The aim here is to find the pressure at which InPd2Ge (C222) attains a lattice parameter b of 8.5182 Å, to within 0.0040 Å. The lattice parameter b is computed with PET-MAD-S 1.6 in UPET. It should be kept in mind that the calculations were restricted to 0, 2.5, 5, 7.5 and 10 GPa.

The search opens with a run at 0 GPa, which gives 8.5883 Å.
The current value is too high, and the physics offers a clear guide here: pressure usually shortens the lattice parameters. Following this, the search turns to 5 GPa, where the value is 8.5568 Å.
Fitting a straight line to the last two results gives an estimate of about 11.1 GPa. The nearest available choice is 10 GPa, where the calculation returns 8.5165 Å.
The value falls within the tolerance, and the search stops here, having used three runs.